Using Quantum ESPRESSO with PBEsol, I determine which of 13 single layers has an electron affinity of 2.0 eV, to within 0.1 eV, by calculating one candidate after another.

From earlier calculations I already have the band gap for every candidate:

```json
[
  {"candidate": "ZrS3", "band gap (eV)": 0.99},
  {"candidate": "ZnCl2", "band gap (eV)": 4.63},
  {"candidate": "NiPO3", "band gap (eV)": 0.84},
  {"candidate": "Bi3SbTe6", "band gap (eV)": 0.84},
  {"candidate": "HgPSe2S", "band gap (eV)": 1.40},
  {"candidate": "GeSiO3", "band gap (eV)": 4.34},
  {"candidate": "ZnI2", "band gap (eV)": 1.96},
  {"candidate": "MgO", "band gap (eV)": 3.04},
  {"candidate": "Zr4TeSe3S4", "band gap (eV)": 0.31},
  {"candidate": "ZnBr2", "band gap (eV)": 3.47},
  {"candidate": "VReTe4", "band gap (eV)": 0.72},
  {"candidate": "NbRhS4", "band gap (eV)": 0.21},
  {"candidate": "W2MoO6", "band gap (eV)": 1.22}
]
```

Guide for the search: among single layers, earlier results show that a larger band gap mostly comes with a smaller electron affinity.

Run 1: VReTe4, with an electron affinity of 4.1 eV. Since the result exceeds the target, I choose MgO, with a larger band gap of 3.04 eV. It yields 2.0 eV. This crystal is the one I was looking for, so the search ends here.